### Adjustment of pressure to reach a specified effective electron mass for H4SeCN2 (P2_12_12)

A target effective electron mass of 1.104 mₑ for H4SeCN2 (P2_12_12), within 0.001 mₑ, is approached by varying the pressure, with each run computed using HSE06+D3 in VASP. The accessible settings were limited to 0, 1, 2 and 3 GPa, and no intermediate values were considered.

The first run, at 0 GPa, gives 1.213 mₑ.

The value from the first run at an extreme setting was found to be too high, which left settings on one side only. 2 GPa was taken next and gave 1.104 mₑ. With 1.104 mₑ at 2 GPa, the target is reached. In total, two runs were required.